Tuning the mean nearest-neighbour distance of Co6WMo (P-6m2) by biaxial strain in the (0001) plane

Calculations (PBEsol, GPAW 26.7.0) are used to find at which biaxial strain in the (0001) plane the mean nearest-neighbour distance of Co6WMo (P-6m2) equals 2.479 Å, to within 0.001 Å. No settings other than -1, -0.5, 0, +0.5 and +1 % can be run.

The search begins at 0 %, which gives 2.469 Å. Result so far: too low. It is known that stretching a crystal usually moves its atoms apart. Accordingly, +0.5 % was run next and gave 2.477 Å. The last step went the right way but not far enough, so +1 % is tried next. It gives 2.480 Å. This meets the target of 2.479 Å within the tolerance. No further runs were made.